One candidate at a time, the surface energy of 14 films that contain tungsten is calculated with PBEsol in Quantum ESPRESSO until one comes to 2.666 J/m² within 0.080 J/m². Earlier calculations give the following mean nearest-neighbour distance for each candidate.

\begin{tabular}{lrrr}
\hline
candidate & crystal structure & film & mean nearest-neighbour distance (Å) \\
\hline
WN(10-10) & wurtzite & 5.0 Å & 1.91 \\
TaW3(010) & Cmmm & 6.8 Å & 2.71 \\
WMo4(010) & Fmmm & 6.7 Å & 2.65 \\
TiRh2W(110) & P4/mmm & 3.9 Å & 2.52 \\
Nb2W(001) & Fmmm & 13.7 Å & 2.74 \\
TaW(010) & Cmme & 4.6 Å & 2.65 \\
TaW2C3(11-20) & P-6m2 & 4.4 Å & 2.08 \\
NiW(101) & P4/mmm & 10.8 Å & 2.58 \\
W6C5(110) & C2/m & 8.7 Å & 2.02 \\
WMoN2(11-20) & P3m1 & 5.8 Å & 1.95 \\
IrWO4(100) & P-42\_1m & 4.6 Å & 1.88 \\
W2MoSi6(100) & Fmmm & 4.5 Å & 2.53 \\
WSiGe(100) & I4mm & 8.1 Å & 2.58 \\
W3Mo2(010) & Fmmm & 4.4 Å & 2.56 \\
\hline
\end{tabular}

Earlier results suggest that, within films that contain tungsten, the surface energy is mostly higher where the mean nearest-neighbour distance is larger. This informs the next choice.

Starting with WN(10-10), the calculated surface energy is 1.403 J/m². The last result is too low, so a crystal with a larger mean nearest-neighbour distance comes next: TiRh2W(110), at 2.52 Å. It gives 2.597 J/m². This crystal is the one sought, and the search ends.